Among 14 crystals of space group R-3m, a crystal with an elastic constant C13 of 37.68 GPa within 4.00 GPa is sought. The elastic constant C13 is calculated for one candidate at a time, with PET-OMat-S in UPET 0.3.1. The mean nearest-neighbour distance of each candidate is known from earlier calculations and is listed below.

```
candidate,mean nearest-neighbour distance (Å)
Ge4SnSe3S2,2.7969
NiAuS2,2.3027
HgSnSe2,2.9614
CoNi3,2.4713
InFe2Co4Si,2.3942
NbNiSi4,2.3750
HfSi5N8,1.8527
Ti2NiRuSi2,2.4396
CuRhO2,1.9008
MnIn2FeCu4,2.6439
TiAl2Co,2.5699
Ti2Fe4GeC,2.2731
CoPdSe2,2.3740
CoCuSi4,2.3262
```

For crystals of space group R-3m, earlier results indicate that the elastic constant C13 is mostly lower where the mean nearest-neighbour distance is larger. Candidates are chosen accordingly. Calculation of the first candidate, NiAuS2, yields 70.55 GPa. With the result too high, TiAl2Co is calculated next, as its mean nearest-neighbour distance of 2.5699 Å is larger. The value obtained is 65.40 GPa. A larger mean nearest-neighbour distance is sought because the last value is too high. The candidate Ge4SnSe3S2 (2.7969 Å) is taken and gives 42.24 GPa. A straight line through the last two results puts the target at a mean nearest-neighbour distance of about 2.8416 Å. Of the remaining candidates, HgSnSe2 comes nearest (2.9614 Å) and gives 39.70 GPa. This result is close enough to 37.68 GPa, and the crystal is taken as the one sought. In total, four runs were made.